### Identifying, among crystals that contain arsenic, a crystal with a specified density

The aim here is to identify, among 13 crystals that contain arsenic, a crystal whose density equals 5.408 g/cm³ within 0.200 g/cm³. Candidates are calculated one after another with SCAN in VASP.

The table below gives the mean atomic mass of every candidate, which is known in advance.

```
candidate          mean atomic mass (u)
NaAsCO (R3m)                       31.5
In3Sb2As (I-4m2)                  110.5
B2SbAs (P-4m2)                     54.6
Al2SbAs (P-4m2)                    62.7
GaIn2SbAs2 (Imm2)                  95.2
MoAs (WC type)                     85.4
BaNbAsO6 (P312)                    44.6
Al3SbAsP (P3m1)                    51.4
Ga2SbAs (P-4m2)                    84.0
Cr4MoAs4C (P3m1)                   61.6
Ga2AsP (Pmn2_1)                    61.3
ZrAs (rock salt)                   83.1
Al2BAsP2 (I-4m2)                   33.6
```

Among crystals that contain arsenic, a higher mean atomic mass has in earlier results mostly gone together with a higher density. The search draws on this tendency.

1. The first calculation, for In3Sb2As, gives a density of 5.655 g/cm³.
2. Since the value exceeds the target, the next candidate should have a lower mean atomic mass. The choice falls on GaIn2SbAs2 (95.2 u), which gives 5.582 g/cm³.

The result matches the target of 5.408 g/cm³, so this crystal is the one sought.